Calculations with VASP 6.6.1, using r2SCAN+D3(BJ), are performed candidate by candidate in order to find which of 13 crystals that contain phosphorus has an effective hole mass of 1.480 mₑ, within 0.050 mₑ.

From earlier work, the band gap is available for each of the candidates, and is collected in the following table.

```
candidate  structure  band gap (eV)
GaB7P8          Pmm2            0.3
Ca2AuP       Heusler            0.6
SiP2            Pbam            1.3
Cu2WP2Cl2       Fmm2            0.4
Al2PN          P-6m2            1.0
Al4B4PN7        Pmm2            1.8
P2Te2Se         R-3m            0.3
PH2SeC8F3        P-1            1.5
PBr2             P-1            2.2
AlGa4As4P      I-4m2            1.5
B2PN           P-6m2            0.6
AlB4P2N3          Cm            1.1
SiPCl             Cc            0.9
```

Earlier results for crystals that contain phosphorus show that those with a larger band gap mostly have a larger effective hole mass, and this guides the choice of candidate.

For GaB7P8, the first crystal calculated, the effective hole mass is 0.331 mₑ. The value lies below the target, and SiP2, whose band gap of 1.3 eV is larger, is tried next. The result is 0.680 mₑ. To raise the result, a candidate with a larger band gap is needed, and PBr2 (2.2 eV) is calculated next, giving 1.460 mₑ. This is the crystal that was looked for, and no further candidates need be examined.